Calculations with PET-OMAD-S in UPET were used to locate the share of Nb replaced by Ta at which the density of Nb3WO8 (C2/m) came to 10.3 g/cm³, within 0.2 g/cm³. Only the settings 0, 33.3, 66.7 and 100 % were available for the calculations.

The first run, at 0 %, gave 7.1 g/cm³. With the first result too low at an end of the available range, all remaining candidates lay on a single side. 33.3 % was tried next and gave 8.2 g/cm³. Drawing a straight line through the last two points gave an estimate of about 97 %. The nearest available setting was 100 %, which gave 10.3 g/cm³. This value fell within the tolerance, so the search was concluded after three runs.